Which share of In replaced by Al brings the lattice parameter c of GaIn4As5 (Cm) to 16.79 Å? We accept results within 0.05 Å. Each run is done with VASP at the PBEsol level. The list of possible settings is fixed: 0, 37.5, 50, 75 and 100 %. Runs at other settings are not possible.

The first run, at 100 %, gives 16.52 Å. Run one sat at the edge of the available settings. The value it gave was too low. So the search can only move one way from here. Next up is 50 %, which gives 16.99 Å. A straight line through the last two runs reaches the target at about 71 %. The nearest available setting is 75 %, which gives 16.76 Å. The result falls within the tolerance. The search is done, with three runs in total.